Which of 12 single layers has an ionisation energy of 6.922 eV, within 0.100 eV? To answer this, candidates are calculated one after another using HSE06@PBE in GPAW. Structural relaxation was carried out separately, with PBE+D3(BJ), before the present calculations were run.

The band gap of each candidate is known from earlier calculations and is listed below.

```
candidate,band gap (eV)
SiS2,4.4
MgH2O2,5.0
ZnCd3Se4,2.9
PtS2,2.7
Li4I2O,5.4
MgZnCl4,6.1
Cd3HgBr3Cl5,3.9
Zr2HfSe6,1.2
NaNbCl6,3.9
Bi2SbAsTe5Se,0.9
In2NCl,1.8
ZrHf2S6,2.1
```

Earlier results for single layers show that those with a larger band gap mostly have a higher ionisation energy, and this guides the choice of candidates.

First to be calculated is Cd3HgBr3Cl5, with an ionisation energy of 8.189 eV. With the value above the target, a candidate with a smaller band gap is needed, and ZrHf2S6 (2.1 eV) gives 6.904 eV. That matches the target of 6.922 eV to within tolerance, so this crystal is the one sought, found after two runs.